Problem: from 8 crystals of space group C2/m, find a crystal with a volume per atom of 11.01 Å³ (tolerance 0.20 Å³). The volume per atom is computed with CHGNet 0.3.0 in the chgnet package for one candidate at a time.

Known mean atomic masses of the candidates:

| candidate | mean atomic mass (u) |
|---|---|
| Ni2Cu2Ru | 69 |
| Al3Cu | 36 |
| HfSi3O8 | 33 |
| ZrSi3O8 | 25 |
| FeCo3Si2 | 48 |
| TiSi3O8 | 22 |
| Rh3Te4 | 117 |
| Hf3VO8 | 60 |

Earlier results for crystals of space group C2/m show that those with a higher mean atomic mass mostly have a larger volume per atom. This guides the choice of candidates.

We start with Rh3Te4, which gives 22.60 Å³. This is too high, so a crystal with a lower mean atomic mass is taken next: HfSi3O8, with 33 u. It gives 9.07 Å³. The last two points, taken on a straight line, give about 45 u as the mean atomic mass for the target. The nearest remaining crystal is FeCo3Si2, at 48 u, and it yields 10.90 Å³. With a result this close to 11.01 Å³, this crystal is the one looked for, and the search is complete.